We have 14 crystals that contain carbon. We want one with an elastic constant C11 of 490.5 GPa, give or take 10.0 GPa. Each candidate is calculated separately with PET-OMat-S in UPET 0.3.1.

Here is a table of the formation energy for all candidates. The values come from earlier calculations.

```
candidate	structure	formation energy (eV/atom)
Zr4CN3	I4/mmm	-1.63
Nb3Mo3CN5	P4mm	-0.59
HfSi5SnC5	P3m1	0.13
Ta6VSiC4	P-6m2	-0.49
Hf4Ti3C3N4	I4mm	-1.43
NbW2CN2	P-6m2	-0.59
V2CdC2	P4mm	0.12
Ti12Si4BC	P-62m	-0.63
VInC2	P6_3mc	0.64
Zr2HfCN2	P3m1	-1.57
Ti4ZnPbC2	P-6m2	-0.59
Si3Ge5Pb3C	P3m1	0.43
Hf2Ti2CrC5	R-3m	-0.66
VMoC	P3m1	-0.35
```

Earlier results for crystals that contain carbon show a trend. Those with a higher formation energy mostly have a lower elastic constant C11. We use this to guide our choice.

The first candidate is Ta6VSiC4. Its elastic constant C11 comes out as 375.7 GPa. This falls short of the target. Next we look for a lower formation energy. We take Hf2Ti2CrC5, whose formation energy is −0.66 eV/atom. It yields 429.5 GPa. This result is too low. So we pick a crystal with a lower formation energy. We choose Hf4Ti3C3N4, whose formation energy is −1.43 eV/atom. It gives 453.0 GPa. The value lies below the target. The next candidate should have a lower formation energy. Zr4CN3 has −1.63 eV/atom, and it gives 486.5 GPa. Zr4CN3 is the answer. It gives 486.5 GPa, which meets the target of 490.5 GPa. This took four runs.